### Searching crystals that contain oxygen for a target minimum direct gap

Among 14 crystals that contain oxygen, we look for a crystal whose minimum direct gap equals 5.2 eV within 0.1 eV. Each candidate is calculated in turn with PW91 in GPAW. Before these calculations, the crystal structures are relaxed with PBEsol.

Each candidate's mean atomic mass, known in advance, appears in the table below.

```
candidate,structure,mean atomic mass (u)
HfWO5,Pm,63
Zr2HfTiO8,P-42m,45
Al2Ga2GeO8,C2/m,30
Li2TaSbO6,R-3,41
YAlO3,R-3c,33
ZrSnPb2O6,P4/mmm,72
Y2ScBiO6,R3,53
SiTe2O6,P2_1/c,42
ZnSi2GeO6,R3,29
LaTaO4,P-4m2,64
BeO,P4_2/mnm,13
SiO2,rutile,20
YTaO4,P-4m2,56
Hf3GeO8,C2,61
```

Earlier results for crystals that contain oxygen show that those with a higher mean atomic mass mostly have a smaller minimum direct gap, and this trend guides the choice among the candidates.

1. The first candidate, Zr2HfTiO8, gives 3.5 eV.
2. Being below the target, this points to a crystal with a lower mean atomic mass, and ZnSi2GeO6, at 29 u, yields 3.4 eV.
3. The result for ZnSi2GeO6 moves away from the target, against the rule of thumb, so mean atomic mass alone does not determine the outcome. We continue the search. Since the result is too low, the next candidate has a lower mean atomic mass. For BeO (13 u), we obtain 7.3 eV.
4. A linear estimate from the last two points suggests a mean atomic mass near 22 u. The closest remaining candidate is SiO2, at 20 u, giving 5.2 eV.

This crystal therefore matches the target of 5.2 eV, and the search stops after four runs.